We want to find the biaxial strain in the (001) plane at which ZrW2 (cubic Laves) has a density of 13.850 g/cm³, to within 0.010 g/cm³, using r2SCAN in VASP. The settings open to us are 0, +0.75, +1.5 and +2.25 %, and no runs are possible in between.

The first run, at +0.75 %, gives 13.753 g/cm³.

Our current value is too low. Physics points the way here: stretching a crystal usually lowers its density. Following that, we moved to 0 % and obtained 13.849 g/cm³.

This meets the tolerance, and the search is finished.